At which biaxial strain in the (001) plane does the volume per atom of Al2In2BAs5 (Cm) reach 21.91 Å³, within 0.04 Å³? Calculations with PET-OMat-S+D3(BJ) in UPET answer this. Runs are possible only at -3, -2, -1 and 0 %.

A first calculation at 0 % returns 22.69 Å³.

The value so far is too high. Since stretching a crystal usually gives it more volume, the next run moves to -1 %, which gives 22.44 Å³.

A straight line through the last two runs reaches the target at about -3.1 %. The nearest available setting, -3 %, gives 21.93 Å³.

This falls within the tolerance, so the search for 21.91 Å³ ends with three runs.